This entry finds the volume per atom at which the pressure of Sb (fcc) reaches -3.3 GPa, within 0.5 GPa. Calculations with RPBE in VASP supply each value. Runs are possible at 24.71, 25.833, 26.957, 28.079, 28.08, 29.203, 30.326 and 31.45 Å³ only.

The first run, at 29.203 Å³, gives -2.0 GPa. So far the result is too high, and a smaller volume means a higher pressure. The next run therefore uses 31.45 Å³ and yields -4.7 GPa.

By a linear estimate from the last two runs, the target lies at about 30.285 Å³. At the nearest setting, 30.326 Å³, the result is -3.5 GPa. The search stops at 30.326 Å³, which gives -3.5 GPa and so meets the target. It needed three runs.